At what biaxial strain in the (10-10) plane does the minimum direct gap of GaInN2 (P3m1) reach 1.00 eV, to within 0.03 eV? This is answered with a series of GLLB-SC calculations in GPAW. The crystal structures were relaxed beforehand with PBEsol. The permitted settings are fixed at -1, 0, +1 and +2 %, and no other values can be requested.

At 0 %, the initial run yields 1.06 eV. Too high. A single run cannot indicate the direction of change, so we try -1 % next, which gives 1.10 eV. The value has moved further from the target, so the search continues on the other side, at +1 %. The result is 0.90 eV. Neither 0 % nor +1 % gives a result within the tolerance, although the target of 1.00 eV lies between their values and no setting exists between them. The best available is 0 % with 1.06 eV. By straight-line interpolation, the target would be reached at about +0.4 %.

The following table records each of the runs in turn, from first to last.

| strain (%) | minimum direct gap (eV) |
|---|---|
| 0 | 1.06 |
| -1 | 1.10 |
| 1 | 0.90 |